This section describes a search among 12 crystals that contain aluminium for a density of 7.580 g/cm³, with a tolerance of 0.200 g/cm³. Calculations are performed with PET-OMAD-S in UPET 0.3.1, one candidate at a time. For all candidates, the mean atomic mass is available in advance, as listed below.

```json
[
  {"candidate": "Al4CuRh", "structure": "P4/mmm", "mean atomic mass (u)": 46},
  {"candidate": "YAl2InN4", "structure": "C2/m", "mean atomic mass (u)": 39},
  {"candidate": "YSc2Al2N5", "structure": "R-3m", "mean atomic mass (u)": 30},
  {"candidate": "Al3Ni", "structure": "P-6m2", "mean atomic mass (u)": 35},
  {"candidate": "TaAlAg2", "structure": "Pccm", "mean atomic mass (u)": 106},
  {"candidate": "Al3Sb2As", "structure": "I-4m2", "mean atomic mass (u)": 67},
  {"candidate": "Al3Ir", "structure": "R-3m", "mean atomic mass (u)": 68},
  {"candidate": "Al3In", "structure": "I4/mmm", "mean atomic mass (u)": 49},
  {"candidate": "AlB2PN2", "structure": "Imm2", "mean atomic mass (u)": 18},
  {"candidate": "Al2GaInAsP3", "structure": "Ima2", "mean atomic mass (u)": 51},
  {"candidate": "Sr2AlSbO6", "structure": "Fm-3m", "mean atomic mass (u)": 42},
  {"candidate": "Al5GaP6", "structure": "Pmm2", "mean atomic mass (u)": 33}
]
```

Earlier results for crystals that contain aluminium show that those with a higher mean atomic mass mostly have a higher density. This is used to guide the choice of candidates. The search starts with AlB2PN2, which gives 2.304 g/cm³. This result is below the target, so a crystal with a higher mean atomic mass is taken next: Al3Ir, whose mean atomic mass is 68 u. It gives 7.464 g/cm³. This is within the tolerance around the target of 7.580 g/cm³, so this crystal is the one sought. The search is ended after two runs.